## Setting biaxial strain in the (100) plane to reach a chosen density in Co2SiGe (P2_1)

This brief records a search for the biaxial strain in the (100) plane that brings the density of Co2SiGe (P2_1) to 7.893 g/cm³, to within 0.010 g/cm³, using PBE as implemented in VASP 6.6.1. Calculations are available only at the following settings: -2.4, -1.6, -0.8 and 0 %.

At 0 %, the initial calculation yields 7.787 g/cm³. At this stage the result is too low. It is known that stretching a crystal usually lowers its density. The search therefore moves to -1.6 %, where the value is 7.923 g/cm³.

As -1.6 % and 0 % bracket the target, the search continues at -0.8 %, which lies between them. The value there is 7.856 g/cm³. The results for the adjacent settings -1.6 % and -0.8 % enclose the target of 7.893 g/cm³, yet both lie outside the tolerance. The search thus ends without a match. The better of the two is -1.6 %, at 7.923 g/cm³. Linear interpolation between the results indicates a crossing at about -1.24 %.